Target: a density of 4.94 g/cm³ for SiGeSn2 (P3m1), within 0.01 g/cm³. The setting to vary is the biaxial strain in the (0001) plane. All runs use GFN1-xTB in tblite. Only -0.75, 0, +0.75 and +1.5 % can be used. Other settings are not available for runs.

The first run is at +0.75 %. It gives 4.98 g/cm³. The value so far is too high. It is known that stretching a crystal usually lowers its density. The next setting is therefore +1.5 %. It gives 4.94 g/cm³. This is within the tolerance. The search ends.